We next determine the biaxial strain in the (001) plane that gives AlAs (zinc blende) a volume per atom of 23.72 Å³, within 0.02 Å³, through a series of PBE calculations in GPAW 26.7.0. Runs are available at -1, -0.5, 0, +0.5 and +1 % and at no other settings.

A first run at 0 % returns 23.59 Å³.

The value so far is too low. Since stretching a crystal usually gives it more volume, the next run moved to +0.5 %, which gave 23.71 Å³. This meets the target of 23.72 Å³ within the tolerance, which concludes the search.